UPET 0.3.1 calculations with PET-OMAD-S+D3(BJ) guide the search. The target is a density of 7.830 g/cm³ for Ba2HfTiO6 (P4/mmm), within 0.030 g/cm³. We vary the biaxial strain in the (100) plane. Only a fixed set of settings is available: -4.5, -3, -1.5 and 0 %.

Run one uses 0 % and yields 7.502 g/cm³. Here stretching a crystal usually lowers its density. Our result is too low, so -1.5 % is the sensible next step. It yields 7.666 g/cm³. We draw a straight line through the last two results. It hits the target near -3.0 %. We run at -3 %, the closest setting, and get 7.833 g/cm³. This is close enough. We end the search here.